This workflow looks for the thickness of a film with (11-20) faces that brings the mean nearest-neighbour distance of SrZnGaPt (R3m) to 2.654 Å, allowing a deviation of 0.001 Å, and answers the question with PBEsol calculations in the unnamed plane-wave code. Runs are possible only at the following settings: 4.4, 6.5, 8.7 and 10.9 Å.

Starting at 6.5 Å, the workflow obtains 2.632 Å. As the result is too low and the direction of change is not yet known, the workflow tries 8.7 Å next and obtains 2.646 Å. Since the last change helped but fell short, the setting is pushed further to 10.9 Å. The result there is 2.654 Å. This result lies within the tolerance around the target of 2.654 Å, so the search stops here after three runs.